Using GPAW with HSE06@PBE, ionisation energy is calculated candidate by candidate to find which of 10 films with (0001) faces that contain oxygen reaches 8.308 eV within 0.200 eV. Before the present calculations, each structure was relaxed with PBEsol. From earlier calculations, the band gap of every candidate is already known and is given in the following table.

```
candidate       crystal structure                    film  band gap (eV)
Mg2Pt3O8(0001)               R-3m                  14.5 Å            3.1
Bi2O3(0001)                  R-3c                   9.2 Å            3.2
SiO2(0001)                      –   9 Å, O at the surface            5.6
Al3InO6(0001)                   –  9 Å, In at the surface            3.6
CO2(0001)                       –   8 Å, O at the surface            7.6
Si5Se2O8(0001)                  –  9 Å, Se at the surface            3.6
MgSnO3(0001)                  R-3                   4.7 Å            4.7
GaInO3(0001)                  R-3                   9.4 Å            3.5
In2O3(0001)                  R-3c                  12.1 Å            2.7
Al2O3(0001)                P3_121                   5.5 Å            5.3
```

Earlier results for films with (0001) faces that contain oxygen indicate that those with a larger band gap mostly have a higher ionisation energy, which is used to guide the search.

1. First in line is Al3InO6(0001), with an ionisation energy of 5.793 eV.
2. Next is SiO2(0001), whose band gap of 5.6 eV is larger. Its result is 9.748 eV.
3. From a straight line through the two latest points, the target lies near a band gap of 4.9 eV. We calculate MgSnO3(0001), at 4.7 eV, and obtain 6.897 eV.
4. The linear estimate for band gap is about 5.1 eV. Of the remaining candidates, Al2O3(0001) (5.3 eV) is nearest and returns 8.252 eV.

Matching the target of 8.308 eV, this crystal is the one sought, found after four runs.